Determination of the strain along [0001] under uniaxial stress at which Lu (hcp) reaches a specified uniaxial stress

The following runs, performed with PET-OMAD-S in UPET, seek the strain along [0001] under uniaxial stress that brings the uniaxial stress of Lu (hcp) to 0.9 GPa, with a tolerance of 0.2 GPa. Calculations are available only at the following settings: -2, -1, +1 and +2 %.

A first calculation at −2 % returns −1.8 GPa. So far the result is too low. It is known that more stretching needs more tensile stress. The search therefore moves to −1 %, which yields −0.9 GPa.

A straight line through the last two runs reaches the target at about +1.0 %. The nearest available setting is +1 %, which gives 0.9 GPa. The deviation from the target is within the tolerance, and the search stops here.